### Screening crystals that contain beryllium for a target volume per atom

The goal was to identify which of 14 crystals that contain beryllium has a volume per atom of 29.36 Å³ to within 0.80 Å³. For this purpose, the volume per atom was calculated with PBE in GPAW, one candidate after another. For all candidates, the mean atomic mass is available in advance and is summarized below.

\begin{tabular}{lrr}
\hline
candidate & structure & mean atomic mass (u) \\
\hline
NaBeAs & P6\_3/mmc & 35.6 \\
LiBe2SiGe & P4/nmm & 25.1 \\
BeNiCu2 & P4/mmm & 48.7 \\
BeGeP2 & R3m & 35.9 \\
Be6Te5Se & Cm & 64.3 \\
BeGeAs2 & I-42d & 57.9 \\
BeCdHgTe3 & P3m1 & 117.5 \\
ZnBeCdTe3 & P3m1 & 94.9 \\
YNbBe2Ge2 & P-3m1 & 57.5 \\
LiBe4Ag3P4 & I4mm & 40.9 \\
BeS & wurtzite & 20.5 \\
Be2Cu & cubic Laves & 27.2 \\
BeCo & CsCl type & 34.0 \\
MnZnBe4 & F-43m & 26.1 \\
\hline
\end{tabular}

Since earlier results for crystals that contain beryllium show that a larger volume per atom is mostly found where the mean atomic mass is higher, the search was directed accordingly.

For the first candidate, BeNiCu2, we obtain a volume per atom of 10.72 Å³.

As the value lies below the target, the search continued with BeCdHgTe3, which has a higher mean atomic mass of 117.5 u and gives 31.59 Å³.

The value exceeds the target, and we therefore selected ZnBeCdTe3, whose mean atomic mass of 94.9 u is lower. Its calculation gives 29.13 Å³.

This crystal is therefore the one sought, and the search ended after three runs.